I want to find the biaxial strain in the (001) plane at which BaCaTi2O6 (Imm2) has a density of 5.16 g/cm³, to within 0.01 g/cm³. The runs use MACE-MPA-0+D3(BJ) in MACE 0.3.16. For reference, the settings that can be run are -2, -1, 0, +1 and +2 %. Values in between cannot be computed directly.

At 0 % the result is 5.02 g/cm³.

So far the result is too low. It is known that stretching a crystal usually lowers its density. That points to -2 % as the next setting, and it gives 5.16 g/cm³.

This lies within the tolerance of the target, so the search ends here.